We want a crystal among 10 crystals of space group P4/mmm whose effective electron mass is 0.299 mₑ to within 0.010 mₑ. Each candidate is calculated separately with PBE in CP2K. Each candidate's minimum direct gap is already available from earlier calculations, as shown here.

```
candidate   minimum direct gap (eV)
Cs2TaNbO6                       1.4
Na2TaNbO6                       2.0
Rb2LiBiCl6                      1.6
LiZr2SbO6                       2.0
LaYSc2O6                        2.5
Sr3Zr2HfO9                      3.7
CsRbAu2                         1.8
Sr3Ti2SnO9                      2.2
SiPbB12                         0.4
Ca2TiPbO6                       1.1
```

Earlier calculations on crystals of space group P4/mmm show minimum direct gaps and effective electron masses rising mostly together: a larger minimum direct gap tends to come with a larger effective electron mass. The search relies on this.

For Cs2TaNbO6, the first candidate, the calculated effective electron mass is 0.417 mₑ. To bring the value down, the next choice has a smaller minimum direct gap: SiPbB12, with 0.4 eV, giving 0.294 mₑ. The result meets the target, so this crystal ends the search.